This section searches for the pressure that gives ZrHfS4 (P-3m1) a band gap of 0.147 eV, with a tolerance of 0.020 eV. All runs use LDA, as implemented in Elk. All calculations start from structures relaxed with PBE+D3(BJ). Calculations are available only at 0, 1, 2 and 4 GPa.

We start at 0 GPa, which gives 0.576 eV. Settings on only one side remain after the first run, at an extreme setting, returned a value that is too high. Running 2 GPa next gives 0.329 eV. A straight line through the two latest runs meets the target at roughly 3.5 GPa. The next run is therefore at 4 GPa, the nearest available setting, giving 0.146 eV. With this result inside the tolerance, the search is complete after three runs.